At what pressure does the effective electron mass of Si3Ge2SnN8 (Pm) reach 0.382 mₑ, within 0.004 mₑ? This is determined by calculations with r2SCAN in the unnamed plane-wave code. Only the settings 0, 5, 10 and 15 GPa are available for runs.

Starting at 0 GPa, the result is 0.359 mₑ. The first value, obtained at the extreme setting, falls short of the target. Only one side is left open, and the next run, with 10 GPa, gives 0.413 mₑ. The last two runs, joined by a straight line, point to about 4.3 GPa. At 5 GPa, the nearest setting available, the result is 0.381 mₑ. The result lies within the tolerance of the target value, so the search is complete after three runs.